Tuning the lattice parameter a of NaCl (rock salt) through the share of Cl replaced by Br

At which share of Cl replaced by Br does the lattice parameter a of NaCl (rock salt) come to 5.940 Å, within 0.020 Å? This question is answered here with rSCAN calculations in GPAW. Only the settings 0, 25, 50, 75 and 100 % were available for the runs.

I started with a run at 75 %, which gives 5.865 Å.

This is too low, and one run alone does not show which way to go, so a second run was made at 100 %, which gives 5.944 Å.

This value is sufficiently close to the target, and so no further runs were needed.

Interpolation between the runs places exactly 5.940 Å at roughly 98.7 %.